Goal: the share of Ga replaced by Zn that brings the lattice parameter c of AlGa2SbAs2 (P3m1) to 10.13 Å, within 0.01 Å. Each run is a calculation with r2SCAN+D4 in the unnamed code. The setup allows runs at 0, 5.56, 12.5 and 25 %, with no settings in between or beyond these.

I start at 0 %, which gives 10.08 Å.

The value from the first run, taken at an end of the range, was too low. The settings left to try all lie on the same side of it. Of these, 5.56 % is next, with a result of 10.13 Å. With this result inside the tolerance, the search is complete after two runs.